We search 11 crystals of space group P-6m2 that contain antimony for a crystal whose elastic constant C11 is 129 GPa to within 2 GPa. Each candidate is calculated separately with SevenNet-l3i5, using SevenNet. The volume per atom of each candidate is known from earlier calculations and is listed in the table below.

\begin{tabular}{lr}
\hline
candidate & volume per atom (Å³) \\
\hline
Ti6BiSb & 18.3 \\
AgAu2Sb & 20.2 \\
Sc6BiSb & 23.3 \\
Fe2SbP & 14.7 \\
Hf6BiSb & 22.2 \\
Mg14AgSb & 22.4 \\
Y4Sb2S3 & 27.9 \\
Sr2NiCuSb2 & 25.8 \\
Zr6BiSb & 22.8 \\
Y4SbAsS3 & 26.7 \\
Sc2AlSb3 & 25.8 \\
\hline
\end{tabular}

We can use a trend from earlier results for crystals of space group P-6m2 that contain antimony: those with a larger volume per atom mostly show a lower elastic constant C11.

Starting with Sc2AlSb3, we obtain 79 GPa. The value is too low. AgAu2Sb, whose volume per atom is smaller at 20.2 Å³, comes next and gives 93 GPa. Since the result is below the target, the next candidate should have a smaller volume per atom. We choose Fe2SbP (14.7 Å³), which gives 168 GPa. We next take Ti6BiSb, whose volume per atom of 18.3 Å³ is closest to the linear estimate of 17.6 Å³ from the last two results. It gives 128 GPa. This matches the target of 129 GPa within the tolerance, so this crystal is the one we were looking for, found after four runs.